For Hf3Si3N8 (C2), we search for the biaxial strain in the (001) plane that gives a band gap of 2.206 eV within 0.010 eV. The calculations use r2SCAN in GPAW. The available settings are -0.5, 0, +0.5 and +1 %, and no others.

The search begins at 0 %, where the result is 2.225 eV. This lies above the target, and a single run does not show which way to go, so we make a second run at +0.5 %, which gives 2.262 eV. The last step goes the wrong way, so we turn to −0.5 %, on the other side, and obtain 2.174 eV. The search ends without a match. Between −0.5 % and 0 % the results pass 2.206 eV, but neither is close enough. The best of them is 0 %, which gives 2.225 eV. Interpolating linearly between the two results gives roughly −0.19 % for the target.